## Volume per atom of BaTi2PbO6 (Pm) as a function of biaxial strain in the (001) plane

We determine, with PBEsol in VASP, the biaxial strain in the (001) plane at which BaTi2PbO6 (Pm) attains a volume per atom of 12.50 Å³ to within 0.01 Å³. The accessible settings are restricted to -1.5, -1, -0.5 and 0 %.

At 0 %, the result is 12.58 Å³. Because stretching a crystal usually gives it more volume, a value that is too high points to −1 %. It gives 12.41 Å³.

The last two results, joined by a straight line, meet the target near −0.47 %. At −0.5 %, the closest available setting, the value is 12.50 Å³. With this result within tolerance, the search for 12.50 Å³ ends.